# Matching a wanted density among crystals of three elements

The goal is a crystal with a density of 15.284 g/cm³, within 0.400 g/cm³, from a pool of 14 crystals of three elements. Calculations with PET-OMat-S, run in UPET, check the candidates one by one. The following table lists the known mean atomic mass of each candidate.

```
candidate	structure	mean atomic mass (u)
LaGdAu4	F-43m	180.67
Zr5CN4	R-3m	52.42
SrNi2O3	Cmmm	42.17
ZnAgPt2	P4/mmm	140.85
Al12CuIr3	Pmm2	60.25
GaAlSb2	R3m	85.06
YNiGe3	Cmmm	73.10
Co2Ir2C	P4/mmm	102.86
TiCrH	Amm2	33.62
Fe3CoPt4	C2/m	125.85
HfTi2Te3	P-62c	109.50
K4Sb2O5	Amm2	43.63
TbYNi4	F-43m	80.43
Zr3TiC4	Pm-3m	46.20
```

The search is guided by earlier results for crystals of three elements, in which a higher mean atomic mass usually came with a higher density. We begin with TiCrH. Its density comes out as 5.554 g/cm³. The value is below the target, so the next choice is ZnAgPt2, with a higher mean atomic mass of 140.85 u, and it gives 15.011 g/cm³. The value lies within the tolerance, which makes this crystal the answer to the search.